Task: find the thickness of a film with (10-10) faces at which the minimum direct gap of InN (wurtzite) reaches 0.30 eV, within 0.02 eV. We answer this with r2SCAN calculations in the unnamed plane-wave code. Only the settings 6.2, 9.3, 12.4 and 15.5 Å can be used for the runs.

First we calculate at 12.4 Å. This gives 0.36 eV.

This is too high. One run does not show which way to go. So we make a second run at 15.5 Å. It gives 0.30 eV.

The run at 15.5 Å gives 0.30 eV. This is within the tolerance, so the search ends after two runs.